Searching films that contain selenium for a set ionisation energy

Which of 14 films that contain selenium had an ionisation energy of 6.027 eV, within 0.070 eV? We calculated one candidate after another with PBE in Quantum ESPRESSO 7.5.

From earlier calculations, the candidates had the following values of band gap:

```
candidate          crystal structure                     film  band gap (eV)
CaSeO3(110)                     Pnma                    5.2 Å            4.6
Zr5Se2O8(001)                      –  14 Å, Se at the surface            1.7
Cd4PbSe5(100)                   Imm2                    6.6 Å            1.3
TlBiSeS(100)                    C2/m                   15.1 Å            0.8
La4Se3N2(100)                   Pnnm                    7.2 Å            1.4
NaBiSeS(100)                  Pmn2_1                    6.3 Å            1.1
ZnSe2(110)                      Pa-3                    4.5 Å            1.1
PbSe(110)                  rock salt                   13.2 Å            1.0
TiSnSe4(110)                    Imma                    5.3 Å            0.5
Zn3Cd2SeS4(11-20)                R3m                    8.0 Å            2.0
Ca2Zn2SeS3(11-20)               P3m1                   10.4 Å            2.3
MgZnSeS(11-20)                  P3m1                    6.1 Å            2.7
ZnHg2Se2S(010)                    Cm                    4.2 Å            1.5
Ge2SnTeSe2(11-20)               P3m1                    6.2 Å            0.6
```

Earlier results for films that contain selenium showed that those with a larger band gap mostly had a higher ionisation energy, and this guided the choice.

The search began with TiSnSe4(110), at 5.626 eV. Too low: the next choice was NaBiSeS(100), whose band gap was larger at 1.1 eV. The result was 4.478 eV. The step to NaBiSeS(100) led away from the target, against expectation, so the band gap did not tell the whole story. The search continued. Since the result was too low, we chose CaSeO3(110), with a larger band gap of 4.6 eV. It gave 6.356 eV. Too high: the next choice was MgZnSeS(11-20), whose band gap was smaller at 2.7 eV. The result was 6.034 eV. This crystal was the one sought, which ended the search.